# Progress on screening crystals that contain barium by formation energy

Which of these 12 crystals that contain barium has a formation energy of -2.293 eV/atom, within 0.100 eV/atom? We calculate the formation energy one candidate at a time with PBE in VASP. The table below collects the volume per atom of each candidate, taken from earlier calculations.

```
candidate           volume per atom (Å³)
Ba2TaSnO6 (P4/mmm)                  15.1
BaNi2GePb (I4mm)                    23.0
K2Ba3Sr3 (R3m)                      62.7
BaLaMn2Sb4 (I4mm)                   28.2
Ba4In13Ni9 (P-6m2)                  22.1
Cs2BaSi4 (Ima2)                     36.2
Ba2LiReO6 (Fm-3m)                   13.7
BaTiAl2O6 (R-3)                     13.9
BaZn2B2 (I4/mmm)                    17.4
Ba3Cr8Bi4 (P6_3mc)                  24.7
Ba3Ga4Ni4 (I-43m)                   21.4
Ba2MgTeO6 (Fm-3m)                   13.8
```

For crystals that contain barium, past results suggest that a higher formation energy usually comes with a larger volume per atom. We pick candidates with that in mind.

Starting with Ba4In13Ni9, we get a formation energy of -0.219 eV/atom. The result is above the target, so the next pick has a smaller volume per atom. That is Ba2LiReO6, with 13.7 Å³, and it gives -2.357 eV/atom. So this is the crystal we were looking for, and the search ends after two runs.